At which share of As replaced by Ge does the lattice parameter a of TaAs2 (C2/m) come to 9.387 Å? The answer is found by calculations with MACE-MPA-0 in MACE 0.3.16. A deviation of up to 0.001 Å is accepted. Only the settings 0, 4.17, 8.33 and 12.5 % are available for runs.

At 12.5 %, the first run gives 9.378 Å. An extreme setting was used first. Its result is too low. This leaves the settings on one side only. The workflow selects 8.33 % from them and obtains 9.387 Å. This value lies within the tolerance. The search is complete after two runs.